Target: density of states near the Fermi level equal to 0.66 states/eV per atom within 0.04 states/eV per atom, among 13 films with (110) faces that contain tungsten. Method PBEsol, code Quantum ESPRESSO, one candidate per run.

Earlier calculations give the following mean nearest-neighbour distances for the candidates:

```
candidate     crystal structure                    film  mean nearest-neighbour distance (Å)
HfFe2W(110)              P4/mmm                   6.4 Å                                 2.50
Ta2W(110)                     –  14 Å, W at the surface                                 2.72
AlCoCuW(110)               P4mm                   5.9 Å                                 2.42
NbW4(110)                I4/mmm                   4.5 Å                                 2.58
NbWC2(110)               P4/mmm                   6.6 Å                                 2.12
HfCoW(110)                 Fmmm                   8.5 Å                                 2.49
TiRh2W(110)              P4/mmm                   5.9 Å                                 2.57
W6C5(110)                  C2/m                   4.4 Å                                 2.02
WMoN(110)                  Imma                   7.4 Å                                 2.02
Nb2W3(110)                 C2/m                   4.3 Å                                 2.51
Cs2WCl6(110)              Fm-3m                  10.7 Å                                 2.62
W3Mo2(110)                 C2/m                   8.4 Å                                 2.59
AuW(110)              CsCl type                   4.5 Å                                 2.69
```

Previous results for films with (110) faces that contain tungsten say that a larger mean nearest-neighbour distance mostly means a higher density of states near the Fermi level, at least within this group. The search relies on that. The calculated density of states near the Fermi level of Nb2W3(110), the first candidate, is 1.03 states/eV per atom. Too high, so next a crystal with a smaller mean nearest-neighbour distance: NbWC2(110) (2.12 Å), which gives 0.57 states/eV per atom. Too low, so next a crystal with a larger mean nearest-neighbour distance: AlCoCuW(110) (2.42 Å), which gives 1.03 states/eV per atom. Nothing found. Going by the data collected and the rule the search follows, the window for mean nearest-neighbour distance is 2.12 Å to 2.42 Å, and no remaining candidate sits inside it. The nearest value came from NbWC2(110): 0.57 states/eV per atom.